Determination of the share of Se replaced by S that sets the lattice parameter a of Se (Pm-3m)

To find the share of Se replaced by S giving Se (Pm-3m) a lattice parameter a of 2.79 Å (tolerance 0.01 Å), a series of PBEsol calculations was run in VASP 6.6.1. Permitted settings for the runs: 0, 25, 75 and 100 %.

A first calculation at 25 % yields 2.73 Å. Too low. With a single point the direction is undetermined, so 100 % is tried next and gives 2.54 Å. A straight line through the last two points meets the target at about 1 %, so the next run is at 0 %, the nearest available setting. It gives 2.79 Å. The result is within the tolerance, so no further runs are needed. Total: three runs.